The question here is at which strain along [001] under uniaxial stress the density of Si3GeO8 (C2) reaches 2.71 g/cm³, within 0.01 g/cm³. We'll answer it with PBEsol calculations in Quantum ESPRESSO 7.5. Keep in mind that the choices are -3, -2, -1 and 0 %. We can't do a run at any other setting.

Our first run is at -3 %, and it comes out at 2.77 g/cm³. The value so far is too high, and we know that stretching a crystal usually lowers its density. That points us to -2 %, which gives 2.75 g/cm³.

A linear estimate based on the last two runs says about 0.0 %. The nearest setting we have is 0 %, giving 2.69 g/cm³. A straight line through the last two runs hits the target at about -0.7 %. The nearest setting we can use is -1 %, which gives 2.72 g/cm³. That's within the tolerance of the target, so we can stop here.